## Finding the biaxial strain in the (0001) plane that gives Hg2SeS (P3m1) the maximum zone-centre phonon frequency without LO shift we want

The question here is simple: which biaxial strain in the (0001) plane gives Hg2SeS (P3m1) a maximum zone-centre phonon frequency without LO shift of 344.69 cm⁻¹, to within 0.80 cm⁻¹? We answer it step by step with Stillinger-Weber calculations in LAMMPS 22 Jul 2025. We are limited to a fixed set of settings here, namely -2.4, -1.2, 0, +1.2 and +2.4 %, so no other values can be chosen.

The first run, at +1.2 %, gives 334.48 cm⁻¹. The value is too low, but with only one run we do not yet know which direction to take. A second run at −1.2 % gives 342.07 cm⁻¹.

Fitting a straight line to the last two runs puts the target at about −2.0 %. Running at the nearest available setting, −2.4 %, we obtain 344.94 cm⁻¹. That is close enough to the target of 344.69 cm⁻¹, and we can stop.